### Finding the biaxial strain in the (0001) plane at which ScGaO3 (R32) reaches a target volume per atom

The question addressed here is which biaxial strain in the (0001) plane brings the volume per atom of ScGaO3 (R32) to 11.22 Å³, to within 0.03 Å³, and it is answered by a series of PBE calculations with VASP 6.6.1. Runs are available at -2.4, -1.2, 0, +1.2 and +2.4 % and at no other setting.

We begin at 0 %, where the calculation yields 11.06 Å³. As the current result is too low and stretching a crystal usually gives it more volume, the search continues on the side this indicates, with +2.4 %. That run gives 11.37 Å³.

A linear estimate based on the two latest runs puts the target near +1.2 %. Running at +1.2 %, the nearest available setting, we obtain 11.21 Å³. The target of 11.22 Å³ is thus met within the tolerance, which concludes the search.

Below, the runs are listed one by one in the order in which they were made.

| strain (%) | volume per atom (Å³) |
|---|---|
| 0 | 11.06 |
| 2.4 | 11.37 |
| 1.2 | 11.21 |